### Maximum zone-centre phonon frequency without LO shift of BP (zinc blende) tuned by strain along [110] under uniaxial stress

Aim of this series: the strain along [110] under uniaxial stress giving BP (zinc blende) a maximum zone-centre phonon frequency without LO shift of 813.9 cm⁻¹ within 2.0 cm⁻¹, found from runs with PBE in GPAW. Settings available for the runs: -3, -2, -1 and 0 %. Nothing in between could be run.

A first calculation at −3 % gave 834.3 cm⁻¹.
The first run had used a setting at one end of the range, and its result was too high. Only settings on one side were left, so −1 % came next. It gave 812.7 cm⁻¹.
This result was close enough to the target of 813.9 cm⁻¹, within the tolerance, and the search was finished.
An interpolation between the runs put the exact value of 813.9 cm⁻¹ at about −1.11 %.